This search runs through 11 crystals of space group P3m1 one at a time, calculating the minimum direct gap with HSE06+D3(BJ) in VASP, until one gives 1.49 eV within 0.10 eV. The structures used here come from a prior relaxation with r2SCAN+D3(BJ). The mean atomic mass of every candidate is already known and is listed below.

| candidate | mean atomic mass (u) |
|---|---|
| InH2N | 32.7 |
| Sn4TeS7 | 68.9 |
| AlH2N | 10.8 |
| AsTeI | 109.8 |
| SbTeI | 125.4 |
| GaH2N | 21.4 |
| ZrSeS | 67.4 |
| SnSeS | 76.6 |
| PTeI | 95.2 |
| WMoSe2S2 | 83.6 |
| BiTeI | 154.5 |

Earlier results for crystals of space group P3m1 show that those with a higher mean atomic mass mostly have a smaller minimum direct gap. This guides the choice of candidates. The calculation for ZrSeS comes first and yields 2.07 eV. This is too high, so the next candidate has a higher mean atomic mass: WMoSe2S2, with 83.6 u. It gives 1.84 eV. Fitting a straight line to the last two points places the target near a mean atomic mass of 108.3 u. AsTeI, with 109.8 u, is nearest among those left and yields 1.55 eV. This crystal is the one sought, and the search stops after three runs.